Using MACE 0.3.16 with MACE-MPA-0, we search for the biaxial strain in the (100) plane at which LiTeH (Pmc2_1) has a density of 3.22 g/cm³, to within 0.01 g/cm³. Runs can be done at 0, +0.75, +1.5 and +2.25 %, but not at any setting in between or beyond.

The first run, at 0 %, gives 3.25 g/cm³. The value we have is too high, and we know that stretching a crystal usually lowers its density. That points us to +1.5 %. This run gives 3.19 g/cm³. Drawing a straight line through the last two points puts the target near +0.75 %, so we run at +0.75 %, the closest setting available, and get 3.22 g/cm³. This result is close enough, so no further runs are needed.